Among 10 crystals that contain copper, one with a c-axis phonon-limited resistivity at 300 K of 4.1 μΩ cm, within 0.8 μΩ cm, is sought. Candidates are calculated one at a time with r2SCAN in the unnamed plane-wave code. The following values of Fermi velocity for the candidates come from earlier calculations.

<table>
<tr><th>candidate</th><th>mean Fermi velocity (×10⁵ m/s)</th></tr>
<tr><td>TaAlNiCu (P4mm)</td><td>4.70</td></tr>
<tr><td>AlCu3 (I4/mmm)</td><td>10.02</td></tr>
<tr><td>Ti2Cu (I4/mmm)</td><td>3.61</td></tr>
<tr><td>Cu2Ru (CdI2 type)</td><td>4.53</td></tr>
<tr><td>TaAl2Cu (P4/mmm)</td><td>6.85</td></tr>
<tr><td>Cu3Sn (I4/mmm)</td><td>10.34</td></tr>
<tr><td>CuAg (WC type)</td><td>11.64</td></tr>
<tr><td>CuPt (WC type)</td><td>7.89</td></tr>
<tr><td>CuIr3 (P-6m2)</td><td>4.18</td></tr>
<tr><td>InNi2Cu (I4/mmm)</td><td>6.83</td></tr>
</table>

Earlier results for crystals that contain copper link Fermi velocity and c-axis phonon-limited resistivity at 300 K: where the Fermi velocity is higher, the c-axis phonon-limited resistivity at 300 K is mostly lower. This rule guides the search. First up is Cu3Sn, with a result of 6.3 μΩ cm. That is too high, so a crystal with a higher Fermi velocity comes next: CuAg, with 11.64 ×10⁵ m/s. It gives 3.9 μΩ cm. Its result matches the target of 4.1 μΩ cm within the tolerance, and the search stops after two runs.